**Dependence of the mean nearest-neighbour distance of Ru (fcc) on the thickness of a film with (111) faces**

The question here is which thickness of a film with (111) faces gives Ru (fcc) a mean nearest-neighbour distance of 2.7065 Å, within 0.0004 Å. It is answered by a series of EAM calculations in LAMMPS. Calculations are available only at the settings 6.6, 8.8, 11 and 13.2 Å.

A first calculation at 6.6 Å gives a value of 2.7010 Å.

The result of the first run, made at an end of the range, is too low. Only settings on one side are left, and 8.8 Å comes next, giving 2.7021 Å.

The value moved toward the target without reaching it. Continuing in the same direction, a run at 11 Å gives 2.7067 Å.

This is close enough to the target of 2.7065 Å, and the search stops.